Target: band gap of 1.464 eV for Si3N4 (P6_3/m), within 0.100 eV. Setting to vary: share of Si replaced by Sn. Calculations with MVS in VASP 6.6.1. Relaxation was done separately, with r2SCAN. The available settings are 0, 16.7, 66.7, 83.3 and 100 %. Nothing in between can be run.

At 100 % the value is 1.122 eV.

The first run used the setting at one end of the range. Its value was too low. Only settings on one side are left, so 83.3 % is next. It gives 1.482 eV. This is within the tolerance of the target. The search ends.